The aim is to find the biaxial strain in its plane that brings the ionisation energy of GeTe (single layer) to 4.54 eV, within 0.02 eV. We answer this with rSCAN in GPAW 26.7.0. We relax all crystal structures with r2SCAN before these calculations. The available settings are limited to -1, 0, +1 and +2 %.

The search begins at 0 %, which gives 4.39 eV. The result lies below the target, so we probe +2 % to see which way the value moves. This run gives 4.68 eV. A linear estimate from the last two runs places the target near +1.0 %. We run the closest available setting, +1 %, and obtain 4.54 eV. The result meets the target of 4.54 eV within the tolerance, so the search stops after three runs.